Calculations with PBEsol in CP2K determine the strain along [001] under uniaxial stress at which the transverse strain of MgSiP2 (I-42d) comes to 0.567 %, within 0.060 %. Runs are available only at -1.6, -0.8, +0.8 and +1.6 %.

Starting at +0.8 % gives a value of -0.289 %. So far the value was too low. The next setting, -0.8 %, lies on the side indicated by the fact that a crystal that is stretched in one direction usually shrinks across it. Its result was 0.293 %. A linear estimate points to roughly -1.55 %, so the next run is at the nearest setting, -1.6 %. It gives 0.589 %. The target of 0.567 % is met within the tolerance, and the search is complete.